## The band gap across crystals that contain tellurium: finding a match

Which of 13 crystals that contain tellurium has a band gap of 0.453 eV, give or take 0.080 eV? To answer this, we calculate the band gap of one candidate after another, using PBE in GPAW 26.7.0.

Earlier calculations already give the formation energy for each candidate, as listed in the following table.

```
candidate	formation energy (eV/atom)
Zn4TeSe2S (Pm)	-0.6392
PdPtTe4 (C2/m)	-0.3642
In6Te2C3S (Cm)	0.3817
As2Te2O (P4/nmm)	-0.1007
MgMnTeO (Pm)	-0.9183
BeCdTeSe (Pmm2)	-0.4737
BiSbTe2Se (Cm)	-0.2168
LiInTe2 (I4/mcm)	-0.4872
Rb2Te (antifluorite)	-1.0107
CdPb3Te3S (Pmm2)	-0.2987
BaCd2TeC (P3m1)	0.0422
K6HgTe4 (P6_3mc)	-0.9264
Na4TeO5 (P-1)	-1.5370
```

Among crystals that contain tellurium, earlier results show that the band gap is mostly smaller when the formation energy is higher, which gives us a sensible order in which to test the candidates.

Our first choice is As2Te2O. Its band gap is 0.000 eV.

Because the value is below the target, we look for a lower formation energy and take BeCdTeSe (−0.4737 eV/atom). Its result is 0.957 eV.

A straight line through the last two results puts the target at a formation energy of about −0.2773 eV/atom. Of the candidates left, CdPb3Te3S is closest, at −0.2987 eV/atom. It gives 0.464 eV.

The search among the crystals is complete, since this one meets the target of 0.453 eV.